**Searching films with (11-20) faces for a target ionisation energy**

The question is which of 13 films with (11-20) faces has an ionisation energy of 5.28 eV, within 0.04 eV. The ionisation energy is calculated with HSEsol in VASP, one candidate at a time. The crystal structures had been relaxed beforehand with r2SCAN. Values of the band gap, known from earlier calculations, are given for each candidate in the table below.

| candidate | crystal structure | film | band gap (eV) |
|---|---|---|---|
| Al4GaSb5(11-20) | R3m | 8.7 Å | 1.322 |
| Al3As2P(11-20) | P3m1 | 9.9 Å | 1.523 |
| ZnSiN2(11-20) | P3m1 | 6.1 Å | 2.560 |
| ScAl2InN4(11-20) | P3m1 | 5.0 Å | 1.985 |
| InN(11-20) | wurtzite | 3.6 Å | 1.954 |
| RbSbF6(11-20) | R-3 | 15.5 Å | 7.522 |
| Cd2HgTeS2(11-20) | P3m1 | 8.6 Å | 1.933 |
| Al3In2P5(11-20) | R3m | 8.0 Å | 2.040 |
| Si2Ge2SnC(11-20) | P3m1 | 7.6 Å | 0.446 |
| GeSnTeSe(11-20) | R3m | 4.2 Å | 1.384 |
| AlGa2In2P5(11-20) | R3m | 7.9 Å | 1.965 |
| NaCrSe2(11-20) | R-3m | 7.3 Å | 0.953 |
| AlGeP(11-20) | P3m1 | 7.8 Å | 1.021 |

Earlier results show a trend among films with (11-20) faces: the band gap and the ionisation energy mostly rise together, so a larger band gap points to a higher ionisation energy. The candidates are chosen accordingly. The first candidate is Al3In2P5(11-20), with an ionisation energy of 6.00 eV. A value that is too high calls for a smaller band gap, so Al4GaSb5(11-20), whose band gap is 1.322 eV, is calculated next, giving 5.28 eV. With this result the crystal sought is found, and no further candidates are examined.